The question is which of 12 crystals of two elements has a density of states near the Fermi level of 0.34 states/eV per atom, within 0.03 states/eV per atom. The density of states near the Fermi level is calculated with RPBE in ABINIT, one candidate at a time. The crystal structures had been relaxed beforehand with PBEsol. The search can draw on the mean atomic mass, which is known for every candidate:

```
candidate          mean atomic mass (u)
Si7C (P3m1)                       26.08
SiGe (I-4m2)                      50.36
TaMo (Cmmm)                      138.45
SiPb (I-4m2)                     117.64
Ru3W2 (I4/mmm)                   134.18
Ge5Sn3 (P3m1)                     89.91
TaW (Cmmm)                       182.39
TaNb (Cmmm)                      136.93
TaSi (I-4m2)                     104.52
TaC (zinc blende)                 96.48
SiSn (P3m1)                       73.40
HfSe2 (fluorite)                 112.14
```

Earlier results show a trend among crystals of two elements: the mean atomic mass and the density of states near the Fermi level mostly rise together, so a higher mean atomic mass points to a higher density of states near the Fermi level. The candidates are chosen accordingly.

TaSi comes first and gives 0.50 states/eV per atom. Since the result exceeds the target, the next choice is Ge5Sn3, whose mean atomic mass of 89.91 u is lower. It yields 0.13 states/eV per atom. A linear estimate from the last two results places the target near a mean atomic mass of 98.20 u. The closest remaining candidate is TaC (96.48 u), which yields 0.35 states/eV per atom. This is the crystal that matches 0.34 states/eV per atom, found after three runs.